Using UPET 0.3.1 with PET-MAD-S 1.6, the density was computed candidate by candidate to find which of 13 crystals that contain silicon comes to 3.86 g/cm³ within 0.20 g/cm³.

The table that follows gives the mean atomic mass of each candidate, known in advance.

| candidate | structure | mean atomic mass (u) |
|---|---|---|
| Si3As4 | I-43d | 55 |
| Zr2NbSiN2 | Cm | 55 |
| ZrHfSiGe | Pmn2_1 | 93 |
| Ta2NbSiC4 | P3m1 | 66 |
| Si3SnC4 | Amm2 | 31 |
| Ta2SiSnC4 | P3m1 | 70 |
| BaSiGe | I4_1md | 79 |
| HfTi2VSi4Ge4 | C222 | 61 |
| SiGeC14 | Imm2 | 17 |
| YFe2Si2 | I4/mmm | 51 |
| SiGe2 | P-6m2 | 58 |
| Si8Ge7C | C2 | 47 |
| Si2Ge3Sn | Cm | 65 |

For crystals that contain silicon, earlier results indicate that the density is mostly higher where the mean atomic mass is higher. This relation was used to choose candidates. First in line is YFe2Si2, yielding 5.79 g/cm³. The value lies above the target. The search therefore moves to Si3SnC4, whose mean atomic mass of 31 u is lower, and obtains 4.44 g/cm³. A linear estimate from the last two results places the target near a mean atomic mass of 22 u, so SiGeC14, at 17 u the closest among those left, is calculated next. It yields 3.98 g/cm³. The search thus ends with this crystal, which meets the target within the tolerance.